## A crystal with a given Fermi velocity among crystals of three elements

We search 9 crystals of three elements for a Fermi velocity of 3.3 ×10⁵ m/s, within 0.2 ×10⁵ m/s. Each candidate is calculated in turn with vdW-DF-cx in Quantum ESPRESSO. Structures were taken from an earlier relaxation with r2SCAN. The table below gives the known mean atomic mass for each candidate.

```
candidate	mean atomic mass (u)
ScZrN2 (R-3m)	41.0
VMoN2 (P-3m1)	43.7
ScTiN2 (R-3m)	30.2
VWN2 (Pmm2)	65.7
TiTaCu2 (P-6m2)	89.0
HfTaCu2 (P-6m2)	121.6
Sc2TeSe (R-3m)	74.1
ScHfN2 (R-3m)	62.9
Sc2PSe (R-3m)	50.0
```

Earlier results for crystals of three elements show that those with a higher mean atomic mass mostly have a lower Fermi velocity. This guides the choice. We start with ScHfN2, which gives 8.6 ×10⁵ m/s. The result exceeds the target. We move to HfTaCu2, with a higher mean atomic mass of 121.6 u, and get 2.9 ×10⁵ m/s. Too low. Next is Sc2TeSe, whose mean atomic mass is lower at 74.1 u. The result is 3.2 ×10⁵ m/s. This crystal is the one that was looked for.